Target: density of 5.25 g/cm³ for CaCu2O2 (I4_1/amd), within 0.01 g/cm³. Setting to vary: biaxial strain in the (001) plane. Calculations with PET-OMat-S+D3(BJ) in UPET. We can compute at -1, 0, +1 and +2 % and at no other settings.

Initial setting 0 %. Got 5.18 g/cm³.

So far the value is too low. We know that stretching a crystal usually lowers its density. That points to −1 %, which gives 5.25 g/cm³.

Close enough to 5.25 g/cm³. Search done after two runs.